The aim was to find the pressure at which BaNa4N2 (I4_1/amd) has a density of 3.15 g/cm³, to within 0.02 g/cm³, using PBE calculations in Quantum ESPRESSO. Calculations are available only at 0, 2, 4 and 6 GPa, so the answer is limited to these settings.

Starting at 0 GPa, we obtain 2.73 g/cm³. So far the result is too low. Because pressure raises the density, the search continued with 2 GPa and obtained 2.88 g/cm³.

A linear estimate from the last two runs points to about 5.6 GPa. We used 6 GPa, as near to this as possible, and found 3.14 g/cm³. The result falls within the tolerance, so no further runs are needed. In total the search took three runs.